**Crystals of space group P4/mmm: selection by mean nearest-neighbour distance**

The question addressed was which of 14 crystals of space group P4/mmm would have a mean nearest-neighbour distance of 2.6668 Å with a tolerance of 0.0400 Å. Calculations with r2SCAN in the unnamed plane-wave code were performed on one candidate at a time.

For all candidates, the mean atomic mass was available beforehand. The values are listed below.

| candidate | mean atomic mass (u) |
|---|---|
| InNi2Ag | 85.02 |
| TiAlBi2O6 | 58.88 |
| Ta2VMo3 | 116.78 |
| NaLaPb2O6 | 67.23 |
| Ba2YNbO6 | 55.25 |
| Mn2PdIr | 102.13 |
| La2MgZn | 91.88 |
| Ca2Co2O5 | 30.89 |
| CdPbSe2 | 119.39 |
| HfTi3 | 80.52 |
| Al2Pd9Ge | 90.36 |
| Ru2SnPbO6 | 62.40 |
| TiAl3Ni2 | 41.03 |
| BaTiAl2O6 | 33.52 |

Among crystals of space group P4/mmm, a higher mean atomic mass had been found mostly to go with a larger mean nearest-neighbour distance in earlier results. The search made use of this trend.

The search began with Ta2VMo3, which gave a mean nearest-neighbour distance of 2.7284 Å. Being too high, the result led to the choice of Mn2PdIr, a crystal with a lower mean atomic mass of 102.13 u, which yielded 2.6709 Å. With this result the search was complete, as the crystal met the target.